This section identifies which of 16 films with (11-20) faces reaches an ionisation energy of 3.956 eV to within 0.200 eV. Each candidate is calculated in turn with r2SCAN in VASP. The following table lists the band gap of the candidates, taken from earlier calculations.

\begin{tabular}{lrrr}
\hline
candidate & crystal structure & film & band gap (eV) \\
\hline
BaHfAs2(11-20) & R-3m & 4.0 Å & 1.304 \\
CaAgAs(11-20) & P6\_3/mmc & 6.6 Å & 0.343 \\
SiGe(11-20) & wurtzite & 7.8 Å, H-capped & 1.970 \\
CsLuS2(11-20) & R-3m & 4.0 Å & 3.382 \\
Cs4CdAsP(11-20) & R3m & 15.5 Å & 0.697 \\
CdTe(11-20) & wurtzite & 6.9 Å & 2.233 \\
CaCuSb(11-20) & P6\_3/mmc & 4.4 Å & 1.325 \\
Al3Ga2Sb5(11-20) & R3m & 4.3 Å & 1.560 \\
MgHgTe2(11-20) & R3m & 6.9 Å & 1.602 \\
CaZrNi2Sb2(11-20) & R3m & 8.7 Å & 0.263 \\
AlBN2(11-20) & P3m1 & 7.1 Å & 2.955 \\
Zn2BeS3(11-20) & P3m1 & 5.5 Å & 2.893 \\
GaInSbP(11-20) & P3m1 & 8.4 Å & 1.198 \\
Si4GeSn(11-20) & P3m1 & 8.1 Å, H-capped & 1.413 \\
Al2O3(11-20) & R3m & 6.0 Å & 4.826 \\
Cs2O(11-20) & R-3m & 14.4 Å & 1.107 \\
\hline
\end{tabular}

Among films with (11-20) faces, a larger band gap mostly goes with a higher ionisation energy, according to earlier results. The search uses this trend.

The first candidate is CaAgAs(11-20), with a calculated ionisation energy of 4.519 eV. To lower the result, we select CaZrNi2Sb2(11-20), with a smaller band gap of 0.263 eV. Its value is 3.787 eV. This matches the target of 3.956 eV, so the search ends with this crystal.